At which share of As replaced by P does the volume per atom of AlInSbAs (R3m) reach 28.895 Å³, within 0.070 Å³? Calculations with SevenNet-l3i5+D3(BJ) in SevenNet 0.13.0 answer this. Results can be obtained at 0, 25, 50, 75 and 100 % only.

At 100 %, the first calculation gives 27.493 Å³. The first run used a setting at one end of the range. Its value was too low. Only settings on one side remain. The next run uses 50 %. It gives 28.191 Å³.

The last step went the right way, but not far enough. The next run goes further, to 0 %. It gives 28.922 Å³. The result is close enough to the target. No further runs are needed.